## Matching a set bulk modulus within a group of crystals that contain indium

There are 10 crystals that contain indium to choose from. We look for one with a bulk modulus of 53 GPa, within 6 GPa. The bulk modulus is calculated with SevenNet-0 in SevenNet 0.13.0, one candidate at a time. Previous calculations provide the volume per atom for all candidates. They are listed in the following table.

| candidate | structure | volume per atom (Å³) |
|---|---|---|
| In2PTe | R-3m | 25.997 |
| Y3InPN3 | P4/mmm | 16.823 |
| Mn6InSnC2 | P4/mmm | 12.038 |
| Al10GaInP6N6 | P1 | 15.483 |
| In2SbP | P-4m2 | 31.322 |
| Ti3InO6 | R3 | 11.500 |
| Sc3Al2InN6 | Cm | 10.766 |
| Al2InB3N6 | P3m1 | 8.967 |
| Ga3In3Sb3AsP2 | Pm | 28.629 |
| AlIn2As3 | P3m1 | 27.544 |

Earlier results for crystals that contain indium show a trend. Those with a larger volume per atom mostly have a lower bulk modulus. We use this to choose the next candidate.

The first calculation is for Al2InB3N6. It gives 194 GPa. We are above the target. Next is AlIn2As3, with a larger volume per atom of 27.544 Å³. Its result is 50 GPa. This crystal meets the tolerance. The search ends after two runs.